### Searching crystals that contain aluminium for a target band gap

The question is which of 12 crystals that contain aluminium reaches a band gap of 3.963 eV, with a tolerance of 0.100 eV. r2SCAN calculations in VASP 6.6.1 test one candidate at a time.

From earlier calculations, the mean nearest-neighbour distance of every candidate is already known.

```
candidate        structure  mean nearest-neighbour distance (Å)
NbAl5               P6_322                                2.785
AlIn2AsN2            I-4m2                                2.154
Al2Ga2SbAs3             Pm                                2.481
AlCu                  C2/m                                2.449
AlIn3Sb2P2            Cmm2                                2.554
Al2In2BP5               Cm                                2.254
Al4P3N               P-43m                                2.124
LiAlGe        half-Heusler                                2.581
Al2InAs2P             Imm2                                2.454
LuAl2CNO              R-3m                                1.986
GaAl3N4               P3m1                                1.899
MgAl2Ga2CdO8          Imm2                                1.951
```

Among crystals that contain aluminium, a larger mean nearest-neighbour distance mostly goes with a smaller band gap, according to earlier results. The choice of candidate follows this.

1. First up is Al2In2BP5, with a result of 1.038 eV.
2. That lies below the target. Choosing a smaller mean nearest-neighbour distance leads to GaAl3N4, at 1.899 Å, which gives 3.900 eV.

Its result matches the target of 3.963 eV within the tolerance, and the search stops after two runs.